# Searching crystals of space group P-43m that contain selenium for a target Debye temperature

To find a crystal with a Debye temperature of 223 K within 8 K among 13 crystals of space group P-43m that contain selenium, candidates are calculated one after another with PBEsol in VASP. The table below lists the volume per atom of every candidate, taken from earlier calculations.

```
candidate   volume per atom (Å³)
Cd4TeSe3                    29.7
Zn3HgSe4                    23.9
Zn4SeO3                     14.0
Hg3PbSe4                    31.3
ZnCd3Se4                    26.7
Zn4Se3S                     21.6
Zn3BeSe4                    20.9
Zn4Se3O                     19.3
Cs4SeS4                     36.8
Na3CaLuSe4                  29.5
Zn4TeSe3                    23.8
MnBe3Se4                    18.7
ZnHg3Se4                    27.2
```

Earlier results for crystals of space group P-43m that contain selenium show that those with a larger volume per atom mostly have a lower Debye temperature, and this guides the choice of candidates.

1. First, Zn4TeSe3 is calculated, giving a Debye temperature of 260 K.
2. The value is too high, which points to a larger volume per atom. The next candidate, ZnCd3Se4 at 26.7 Å³, gives 201 K.
3. The next candidate, Zn3HgSe4, has a smaller volume per atom of 23.9 Å³, chosen because the last result was too low. Its result is 226 K.

This is the crystal that matches 223 K, found after three runs.